The task was to determine at which biaxial strain in the (100) plane Si2GeN4 (P2_1/m) has a minimum direct gap of 3.476 eV to within 0.010 eV. I answered it with PBE runs in VASP. My runs are restricted to a fixed set of settings, namely -0.5, 0, +0.5 and +1 %.

The first run, at 0 %, gave 3.620 eV. The value is above the target. To find the direction, I tried -0.5 %, which gave 3.686 eV.

A straight line through the last two runs reaches the target at about +1.09 %. The nearest available setting is +1 %, which gave 3.471 eV. The result lies within the tolerance of the target, so no further runs are needed.